Tuning of the mean nearest-neighbour distance of Sr (hcp) by share of Sr replaced by Ca

At which share of Sr replaced by Ca does the mean nearest-neighbour distance of Sr (hcp) come to 4.08 Å, within 0.02 Å? This is answered by PBEsol calculations carried out in the unnamed code. Only 0, 25, 50, 87.5 and 100 % are supported as settings for new runs.

At 0 %, a value of 4.18 Å is obtained.

The opening run at the outermost setting gave too high a value. The search was accordingly continued on the only side left, with 25 %, for which 4.07 Å was obtained.

The target of 4.08 Å is thus met within the tolerance, and the search is concluded after two runs.